In this part I wanted to find out which of 11 crystals with the cubic perovskite structure has an elastic constant C44 of 73 GPa, within 3 GPa. I calculated the elastic constant C44 for one candidate at a time with PBEsol in Quantum ESPRESSO.

For each candidate, the formation energy is known from earlier calculations, as shown in the following table.

| candidate | formation energy (eV/atom) |
|---|---|
| CsPbCl3 | -1.56 |
| ZrSnO3 | -2.39 |
| HfPbO3 | -2.60 |
| PbZrO3 | -2.51 |
| LiPbH3 | 0.14 |
| CsBaH3 | -0.31 |
| HfSnO3 | -2.50 |
| AlGaO3 | -1.62 |
| CsPbF3 | -2.50 |
| KTaO3 | -2.75 |
| KGeI3 | -0.92 |

Earlier results for crystals with the cubic perovskite structure show that those with a higher formation energy mostly have a lower elastic constant C44. I used this to guide my choice.

1. I began the search with CsBaH3 and obtained 7 GPa.
2. The value was too low. I therefore picked ZrSnO3, with a lower formation energy of -2.39 eV/atom, and got 58 GPa.
3. This was too low, so I chose a crystal with a lower formation energy next: KTaO3, whose formation energy is -2.75 eV/atom. It gave 101 GPa.
4. Using the last two results for a linear estimate, I expected the target at a formation energy of about -2.52 eV/atom. Among the remaining crystals, PbZrO3 with -2.51 eV/atom was the nearest, and its result was 65 GPa.
5. From a linear estimate based on the last two results, the target should lie near a formation energy of -2.56 eV/atom. The closest remaining candidate was HfPbO3, at -2.60 eV/atom, which gave 71 GPa.

This crystal matches the target of 73 GPa within the tolerance, which ended my search.